Setting the mean nearest-neighbour distance of Si3Ge (P2/m) through the biaxial strain in the (100) plane

The question here is at which biaxial strain in the (100) plane the mean nearest-neighbour distance of Si3Ge (P2/m) reaches 2.3542 Å, within 0.0010 Å. I answered it with Tersoff calculations in LAMMPS. Keep in mind that we can run it at -2.4, -1.6, -0.8 and 0 %, and at no other setting.

The first run, at 0 %, gave 2.3623 Å. The value so far is too high. Since stretching a crystal usually moves its atoms apart, the next setting belongs on the side that corrects this, so I tried −1.6 %, which gives 2.3446 Å.

A straight line through the last two runs reaches the target at about −0.73 %. The nearest setting available is −0.8 %, which gave 2.3545 Å. That meets the target within the tolerance, so there was no need to go further. In all, the search used three runs.